The search covers 15 crystals that contain tantalum. Goal: a formation energy of 0.647 eV/atom, within 0.100 eV/atom. Each candidate is run separately with LDA in VASP 6.6.1. Below, the volume per atom of each candidate, taken from earlier calculations.

| candidate | structure | volume per atom (Å³) |
|---|---|---|
| Ta3Cd2 | P4/mbm | 18.3 |
| LiTaNbAgO6 | R3 | 11.1 |
| ScTaGe2O6 | Fm-3m | 12.4 |
| TiTaW2 | Cmm2 | 15.9 |
| TaAlGe2O6 | Fm-3m | 11.0 |
| BaNaZrTaO6 | F-43m | 13.3 |
| Ta2Al3Co | R-3m | 14.1 |
| Ta4NbVN6 | P3 | 10.7 |
| CaTaNb2O6 | Amm2 | 12.1 |
| Li2TaNbN4 | C2/m | 10.0 |
| Rb3TaO8 | I-42m | 15.4 |
| ZrHfTa2Si4 | Pm | 15.7 |
| YTaO4 | P2/c | 11.8 |
| ZrTaAlC | P6_3mc | 15.2 |
| Ta4AlGeC2 | P-6m2 | 13.8 |

In earlier results on crystals that contain tantalum, volumes per atom and formation energies mostly rise together: a larger volume per atom, a higher formation energy. That guides the choice.

1. Starting with ZrTaAlC gives -0.659 eV/atom.
2. The last result is below the target, so the search moves to a larger volume per atom. TiTaW2, with 15.9 Å³, gives -0.019 eV/atom.
3. Below target, so Ta3Cd2 is chosen for its larger volume per atom of 18.3 Å³. It yields 0.655 eV/atom.

This is the crystal that was looked for.